Biaxial strain in the (010) plane required for a target net spin moment per atom in NdGa (Cmcm)

This record addresses the following question: at which biaxial strain in the (010) plane does the net spin moment per atom of NdGa (Cmcm) reach 1.83 μB, within 0.01 μB? The answer is determined by calculations with PBE in VASP. Calculations are available only at the following settings: -2, -1, 0, +1 and +2 %.

The run at −2 %, the first of the series, gives 1.87 μB. The search began at the end of the range of settings. That result exceeded the target, which leaves settings in only one direction. Accordingly, 0 % followed, with a result of 1.83 μB. As the result falls within the tolerance, the search is complete.